The aim is a crystal with a volume per atom of 18.0 Å³, within 0.7 Å³, chosen from 10 crystals of space group P3m1 that contain nitrogen. Candidates are calculated one by one with GFN1-xTB in tblite 0.8.0. Each candidate comes with a known mean atomic mass, given in this table.

```json
[
  {"candidate": "HfTi5CN5", "mean atomic mass (u)": 41.7},
  {"candidate": "GaIn5As5N", "mean atomic mass (u)": 86.0},
  {"candidate": "Ga2InBN4", "mean atomic mass (u)": 40.1},
  {"candidate": "B4AsN3", "mean atomic mass (u)": 20.0},
  {"candidate": "AlB3N4", "mean atomic mass (u)": 14.4},
  {"candidate": "In6As3P2N", "mean atomic mass (u)": 82.5},
  {"candidate": "GaB5As2N4", "mean atomic mass (u)": 27.5},
  {"candidate": "In6As5N", "mean atomic mass (u)": 89.8},
  {"candidate": "Ga6As5N", "mean atomic mass (u)": 67.2},
  {"candidate": "B3AsN2", "mean atomic mass (u)": 22.6}
]
```

Earlier results tell me that, for crystals of space group P3m1 that contain nitrogen, the volume per atom mostly follows the mean atomic mass. This guides which candidate I try next.

1. For AlB3N4, the first candidate, I find 7.2 Å³.
2. Too low, then. I move to HfTi5CN5, whose mean atomic mass is higher at 41.7 u, and get 9.5 Å³.
3. Since the value lies below the target, I choose a crystal with a higher mean atomic mass. This is Ga6As5N (67.2 u), which gives 22.1 Å³.

So the search finds nothing. My results, read together with the rule behind the search, put the wanted mean atomic mass between 41.7 u and 67.2 u, yet I have no untried candidate in that range. For reference, the closest value was the one for Ga6As5N, 22.1 Å³.